We sought the share of Sr replaced by Ca at which the band gap of SrSe (rock salt) reaches 1.99 eV, within 0.01 eV. The band gap was calculated with PBEsol in Quantum ESPRESSO. Only 0, 25, 75 and 100 % are available as settings for the runs.

A first calculation at 75 % yields 1.91 eV.

Since the result is too low, we tried 0 % to see the trend. It gives 2.04 eV.

A straight line through the last two runs points to about 29 %. The run at 25 %, the nearest setting, gives 2.00 eV.

The search stops here, since the result matches 1.99 eV within the tolerance.